Find which of 15 crystals of two elements has a mean nearest-neighbour distance within 0.040 Å of 1.853 Å. Each candidate is calculated in turn, using revPBE+D3(BJ) in CP2K. For every candidate the mean atomic mass is known in advance:

\begin{tabular}{lrr}
\hline
candidate & structure & mean atomic mass (u) \\
\hline
GeO2 & I-42d & 34.9 \\
CdS & zinc blende & 72.2 \\
MgF2 & Imma & 20.8 \\
Cu2O & Pn-3m & 47.7 \\
AlP & rock salt & 29.0 \\
CdS & NiAs type & 72.2 \\
AlSb & rock salt & 74.4 \\
LaHg2 & P6/mmm & 180.0 \\
AuSn4 & Ccce & 134.4 \\
CeO2 & fluorite & 57.4 \\
MgF2 & Pa-3 & 20.8 \\
As2S3 & C2/m & 49.2 \\
In2Se3 & R-3m & 93.3 \\
SrO & rock salt & 51.8 \\
Ga2S3 & R-3c & 47.1 \\
\hline
\end{tabular}

In earlier results for crystals of two elements, the mean atomic mass and mean nearest-neighbour distance mostly rise together, a higher mean atomic mass going with a larger mean nearest-neighbour distance. This shapes the choice.

Candidate 1 is LaHg2, with a mean nearest-neighbour distance of 3.076 Å. The value is too high. Moving to a lower mean atomic mass, Cu2O (47.7 u) gives 1.844 Å. This crystal therefore meets the requirement, which ends the search.